This section determines the strain along [100] under uniaxial stress at which the density of Ni2AgAu (Pmm2) equals 12.03 g/cm³ to within 0.01 g/cm³, using MACE-MPA-0 calculations in MACE. The set of settings at which runs are possible is limited to -3, -2, -1 and 0 %.

The search begins at -3 %, where the value is 12.07 g/cm³.

The current value is too high. It is known that stretching a crystal usually lowers its density. The search therefore moves to -2 %, which yields 12.03 g/cm³.

This value meets the target of 12.03 g/cm³ within the tolerance, and no further run is needed.